The formation energy of 9 crystals that contain scandium is calculated one candidate at a time, with WC in Quantum ESPRESSO 7.5, until one reaches −1.8528 eV/atom within 0.0700 eV/atom. The table gives the mean nearest-neighbour distance of every candidate from earlier calculations.

```
candidate	structure	mean nearest-neighbour distance (Å)
Sc2BC2	I4/mmm	1.77
ScInN2	P4/mmm	2.28
MgScAg2	Heusler	2.89
ScInAg2	Heusler	2.90
LaScF6	P-3m1	2.20
YScCO	P6_3mc	2.15
YScN2	P4/mmm	2.34
ScAlAg2	Heusler	2.82
ScN	rock salt	2.24
```

Within crystals that contain scandium, earlier results show mean nearest-neighbour distance and formation energy mostly rising together, a larger mean nearest-neighbour distance with a higher formation energy. This guides the search.

The first candidate is ScAlAg2, with a formation energy of −0.3859 eV/atom.

The value lies above the target, so YScN2 is chosen for its smaller mean nearest-neighbour distance, 2.34 Å. It yields −1.9095 eV/atom.

That is close enough to the target, and this crystal is the one looked for.